### Ni2P (P-62m): strain along [0001] under uniaxial stress for a specified mean nearest-neighbour distance

For Ni2P (P-62m), the strain along [0001] under uniaxial stress giving a mean nearest-neighbour distance of 2.2518 Å, within 0.0006 Å, is located through r2SCAN calculations in VASP 6.6.1. The available settings are limited to -3.6, -2.4, -1.2 and 0 %. No other values can be run.

A first calculation at 0 % yields 2.2398 Å. The opening run at the end of the available range fell short of the target. With one side excluded, -1.2 % is tried next. It gives 2.2433 Å. A linear estimate from the last two runs puts the target at about -4.1 %. The run at -3.6 %, the closest setting, gives 2.2516 Å. The result lies within the tolerance, and no further runs are needed.